The target is a maximum zone-centre phonon frequency without LO shift of 294.31 cm⁻¹, with a tolerance of 20.00 cm⁻¹, and the candidates are 16 crystals of space group P4/mmm that contain molybdenum. Their maximum zone-centre phonon frequency without LO shift is calculated individually with PET-OMAD-S in UPET 0.3.1. The following table lists the candidates together with their mean nearest-neighbour distance, taken from earlier calculations.

| candidate | mean nearest-neighbour distance (Å) |
|---|---|
| MoTeO6 | 1.91 |
| PtMo | 2.69 |
| TaW2Mo | 2.75 |
| TiRu2Mo | 2.61 |
| Ti2RuMo | 2.66 |
| HfTaMo2 | 2.78 |
| TiRu6Mo | 2.68 |
| Re3MoO12 | 1.87 |
| CrMoO6 | 1.82 |
| TiAlMo2 | 2.64 |
| Ta5W4Mo | 2.77 |
| TiTaW2Mo4 | 2.72 |
| TiTa4Mo5 | 2.75 |
| RuMo | 2.72 |
| ZrMoSiGe | 2.67 |
| NbRu2Mo | 2.70 |

In earlier results for crystals of space group P4/mmm that contain molybdenum, the mean nearest-neighbour distance and the maximum zone-centre phonon frequency without LO shift mostly move in opposite directions, a larger mean nearest-neighbour distance corresponding to a lower maximum zone-centre phonon frequency without LO shift. This trend directs the search. For TiAlMo2, the first candidate, the calculation gives 361.76 cm⁻¹. Too high a result calls for a larger mean nearest-neighbour distance. The candidate TiTaW2Mo4, at 2.72 Å, gives 277.69 cm⁻¹. The crystal sought has thereby been found, after two runs in total.